# Tuning the mean nearest-neighbour distance of Al3NiCu2 (P-3m1) through the thickness of a film with (10-10) faces

The aim of this part of the work was to locate the thickness of a film with (10-10) faces for which the mean nearest-neighbour distance of Al3NiCu2 (P-3m1) equals 2.4816 Å within a tolerance of 0.0010 Å. The calculations were carried out with PET-OMat-S in UPET. Since runs are possible only at 3.6, 7.1, 10.7 and 14.3 Å, the answer is restricted to these values.

An initial calculation at 14.3 Å yields 2.4938 Å. With the first run at the edge of the range giving too high a value, the search could continue in one direction only, and the run at 7.1 Å then gave 2.4809 Å. The result is thus within the tolerance, and the search concluded after two runs in total.